At what pressure does the mean nearest-neighbour distance of NaLi2F3 (Immm) reach 2.0010 Å, to within 0.0030 Å? In this example we answer that question with PBEsol calculations in VASP. We are limited to a fixed set of settings here, namely 0, 1.5, 3, 4.5 and 6 GPa, so no other values can be chosen.

Our first calculation is at 6 GPa. The result is 1.9708 Å. At the moment the value is too low. It helps to recall that pressure usually brings the atoms closer together. Following this, we choose 3 GPa, and the result is 1.9931 Å. A linear estimate from the last two runs points to about 1.9 GPa. The nearest setting we can use is 1.5 GPa, and it gives 2.0057 Å. No setting meets the tolerance. The target of 2.0010 Å falls between the results for 1.5 GPa and 3 GPa, which are next to each other in the list of settings. Of these, 1.5 GPa comes closest, giving 2.0057 Å. Drawing a straight line between the two results suggests the target would be reached at roughly 2.1 GPa.